### Crystals that contain aluminium: picking a crystal by its maximum zone-centre phonon frequency without LO shift

We search 16 crystals that contain aluminium for a maximum zone-centre phonon frequency without LO shift of 342.07 cm⁻¹ within 20.00 cm⁻¹, computing one candidate at a time with PET-MAD-S 1.6+D3(BJ) in UPET.

For each candidate you already know the mean atomic mass, as listed here.

| candidate | mean atomic mass (u) |
|---|---|
| Al5As3P2 (Imm2) | 42 |
| GaAl3N4 (P3m1) | 26 |
| YSc2AlN4 (P2/m) | 33 |
| YSc2Al2N5 (R3m) | 30 |
| Al2B4SbN5 (Amm2) | 24 |
| ZnAlGaO4 (R3m) | 32 |
| Al2PN (P3m1) | 25 |
| AlInSbAs (R3m) | 85 |
| Al8Te2Se3S3 (P3m1) | 50 |
| AlGaIn2Sb4 (Pmm2) | 102 |
| InAlSb2 (P-4m2) | 96 |
| Al4SbAs3 (R3m) | 57 |
| AlGaSbAs (R3m) | 73 |
| Al2Ga2InP5 (Cm) | 46 |
| Al2PN (P-6m2) | 25 |
| AlCuBr2Cl2 (Cm) | 54 |

For crystals that contain aluminium, previous calculations show that mean atomic mass and maximum zone-centre phonon frequency without LO shift mostly move in opposite directions. A higher mean atomic mass thus points to a lower maximum zone-centre phonon frequency without LO shift, and we choose accordingly. You start with AlGaIn2Sb4, which gives 306.86 cm⁻¹. Since the value falls short of the target, InAlSb2 comes next, with a lower mean atomic mass of 96 u. It gives 312.76 cm⁻¹. The last two points suggest, on a straight line, a mean atomic mass of roughly 66 u. Among the remaining crystals AlGaSbAs is closest, at 73 u. Its result is 333.81 cm⁻¹. The value is close enough to 342.07 cm⁻¹, so this crystal is the answer.